The search covers 8 crystals of space group R3m that contain nitrogen and looks for an elastic constant C11 of 179.8 GPa ± 9.0 GPa. Each candidate gets its own PET-OMat-S calculation in UPET 0.3.1.

The table lists the formation energy of every candidate, taken from earlier calculations.

| candidate | formation energy (eV/atom) |
|---|---|
| Sc2AlGa2N5 | -0.999 |
| YSc2In2N5 | -1.009 |
| NbVSiN | -0.630 |
| HfTi3C3N | -1.136 |
| Al2PN | -0.698 |
| YSc2Ga2N5 | -1.089 |
| YSc2Al2N5 | -1.511 |
| ZrWSiN | -0.439 |

Among crystals of space group R3m that contain nitrogen, earlier results show that a higher formation energy mostly goes with a lower elastic constant C11. This guides the choice. We start with YSc2Ga2N5. Its elastic constant C11 comes out as 337.6 GPa. The value is too high. Next comes NbVSiN, with a higher formation energy of -0.630 eV/atom, and it gives 202.7 GPa. From a straight line through the last two points, the target falls at a formation energy of about -0.552 eV/atom. We take ZrWSiN (-0.439 eV/atom), the nearest one left, and get 179.9 GPa. That is within the tolerance, so this crystal is the one sought. The search stops here.